### Selecting one of the crystals that contain indium by its band gap

Calculations with PW91 in FLEUR are run on 8 crystals that contain indium, one after the other, until one has a band gap of 0.856 eV within 0.050 eV. The geometries used here come from a prior PBEsol relaxation. The mean atomic mass of each candidate is already known. It is listed below.

\begin{tabular}{lrr}
\hline
candidate & structure & mean atomic mass (u) \\
\hline
Sc3InN4 & R-3m & 38 \\
GaIn3Sb2AsP & Pmm2 & 95 \\
ScAlInN3 & I4mm & 38 \\
Li2TmIn & Heusler & 74 \\
NaInO2 & R-3m & 42 \\
ScInN2 & C2/m & 47 \\
InAgAu2Sn & P-6m2 & 147 \\
Sc4Al2GaInN8 & P2/m & 33 \\
\hline
\end{tabular}

Earlier data on crystals that contain indium show a trend. A higher mean atomic mass mostly comes with a smaller band gap. First candidate: Li2TmIn. Result: 0.000 eV. The result falls short of the target. We move to Sc3InN4, with a lower mean atomic mass of 38 u, and get 0.678 eV. This is too low. A crystal with a lower mean atomic mass is next: Sc4Al2GaInN8, with 33 u. It gives 0.887 eV. This is the crystal sought. The search ends after three runs.